### Finding a crystal with a wanted minimum direct gap among crystals of space group P3m1 that contain arsenic

Here we look for a crystal with a minimum direct gap of 0.616 eV, within 0.040 eV, among 8 crystals of space group P3m1 that contain arsenic. One candidate at a time is calculated with HISS using the unnamed code. The structures used here were relaxed beforehand with a different method, r2SCAN. As a starting point, the known mean atomic mass of every candidate is listed in the table below.

| candidate | mean atomic mass (u) |
|---|---|
| B3SbAsP | 43.35 |
| AlIn2As3 | 80.23 |
| Al3SbAsP | 51.43 |
| Ga6SbAs3P2 | 68.90 |
| GaB2As3 | 52.68 |
| Ga3InAs2P2 | 66.97 |
| Al6SbAs3P2 | 47.53 |
| AlGaSbAs | 73.35 |

What do earlier results for crystals of space group P3m1 that contain arsenic tell us? Mostly, a higher mean atomic mass goes together with a smaller minimum direct gap, and we will let this guide the choice.

To start, we calculate Al3SbAsP and obtain 1.734 eV.

The value lies above the target. A crystal with a higher mean atomic mass is therefore next: AlGaSbAs, whose mean atomic mass is 73.35 u. It gives 0.633 eV.

That value is close enough to the target of 0.616 eV, and this crystal is the one the search was after. It took two runs.